Searching crystals of space group P-4m2 for a target Debye temperature

The task is to find, among 15 crystals of space group P-4m2, one with a Debye temperature of 385 K, to within 10 K. Each candidate is calculated separately with MACE-MPA-0 in MACE.

Each candidate's mean atomic mass is known from the start and appears in the following table.

```
candidate     mean atomic mass (u)
MnCdTe2                      105.6
CdHgTeS                      118.2
FeCo4Ni3                      58.5
Mn2Ni3Pd3                     75.7
ZnSiP2                        38.9
CdCoTe2                      106.6
CdSnAs2                       95.2
NbSiC2                        36.3
VAlN2                         26.5
Mn2Ni3Au3                    109.6
Pt2NCl                       109.9
Cs2Sr2Br3Cl3                  78.7
Ga2PN                         46.1
Zn2SeO                        56.4
TiSi3C4                       22.5
```

Earlier data on crystals of space group P-4m2 show a tendency that helps here. Those with a higher mean atomic mass mostly have a lower Debye temperature, and the next candidate is chosen accordingly. The first calculation, for Pt2NCl, gives a Debye temperature of 166 K. That is too low, so the next candidate has a lower mean atomic mass: Mn2Ni3Pd3, with 75.7 u. It gives 380 K. That is within the tolerance of the target, and this crystal is the one we wanted.